### ZnCoO2 (P3m1): adjusting biaxial strain in the (0001) plane to reach a chosen volume per atom

Goal: find the biaxial strain in the (0001) plane at which the volume per atom of ZnCoO2 (P3m1) reaches 12.020 Å³, within 0.020 Å³. We run PBE calculations in Quantum ESPRESSO. The only settings we can calculate are -0.75, 0, +0.75 and +1.5 %.

Starting point 0 %. Result: 12.072 Å³. We know that stretching a crystal usually gives it more volume. With the value too high, the next setting is -0.75 %, and it returns 11.978 Å³. Neither -0.75 % nor 0 % gives a result within the tolerance of the target value, although 12.020 Å³ lies between them and the two settings are neighbours. -0.75 % is closer, at 11.978 Å³. Drawing a straight line between the two results, the target falls at about -0.41 %.